The question addressed here is which strain along [001] under uniaxial stress gives Nb2Mo2Te3Se5 (Pm) a density of 7.32 g/cm³, to within 0.01 g/cm³. Runs are carried out with PBE+D3(BJ) in VASP. The set of permitted settings is limited to -1.6, -0.8, 0, +0.8 and +1.6 %, and any run must use one of these.

A first calculation at +1.6 % returns 7.17 g/cm³. The value so far is too low. Since stretching a crystal usually lowers its density, the next setting lies on the side this indicates, and +0.8 % gives 7.20 g/cm³.

Fitting a straight line to the last two results puts the target at roughly -2.40 %. The closest setting that can be used is -1.6 %, and it gives 7.32 g/cm³. That lies within tolerance of the target of 7.32 g/cm³, and the search stops after three runs.

For reference, the runs are summarised below in the sequence in which they were made.

```
strain (%)  density (g/cm³)
1.6                    7.17
0.8                    7.20
-1.6                   7.32
```